At what share of Cl replaced by Br does the lattice parameter a of NaCl (rock salt) come to 5.932 Å, within a tolerance of 0.020 Å? Calculations with PBEsol in Quantum ESPRESSO are used to find out. Calculations for this entry are available only at 0, 25, 50, 75 and 100 %.

Starting at 75 %, the calculation gives 5.862 Å. The value lies below the target. With only one point it is unclear in which direction to move, so the next run is at 100 %. It gives 5.934 Å.

The result lies within the allowed deviation from the target, so the search ends after two runs. Between the runs, the value should pass through exactly 5.932 Å at about 99.3 %.